## Finding the right biaxial strain in the (001) plane for a chosen volume per atom in YScGaN3 (Imm2)

Calculations with MACE-MPA-0+D3(BJ), run in MACE, are used here to find the biaxial strain in the (001) plane that brings the volume per atom of YScGaN3 (Imm2) to 12.006 Å³ within 0.050 Å³. Runs are possible at -3, -1.5, 0, +1.5 and +3 %, and at no other settings.

A first calculation is made at -3 %. It returns 11.296 Å³.

The result so far is too low, and physics points the way: stretching a crystal usually gives it more volume. Moving accordingly to 0 % gives 11.777 Å³.

A linear estimate puts the target at about +1.4 %. With +1.5 % as the closest available setting, the calculation returns 12.035 Å³.

Close enough: the search is complete.

Laid out in order, the runs described above look like this.

| strain (%) | volume per atom (Å³) |
|---|---|
| -3 | 11.296 |
| 0 | 11.777 |
| 1.5 | 12.035 |